### BiSe (P-3m1): adjusting biaxial strain in the (0001) plane to obtain a required density

At which biaxial strain in the (0001) plane does the density of BiSe (P-3m1) reach 8.37 g/cm³, within 0.01 g/cm³? This is determined here through PBE+D3(BJ) calculations in VASP. The runs were restricted to -2.4, -1.6, -0.8 and 0 %, and no other settings can be evaluated.

A first calculation is made at 0 %, with the result 8.22 g/cm³. At this stage the result is too low. It is known that stretching a crystal usually lowers its density. The search therefore moves to -1.6 %, where the value is 8.32 g/cm³. The straight line through the previous two results meets the target at about -2.40 %. Taking the nearest available setting, -2.4 %, the value obtained is 8.37 g/cm³. This lies within the tolerance, and the search ends here.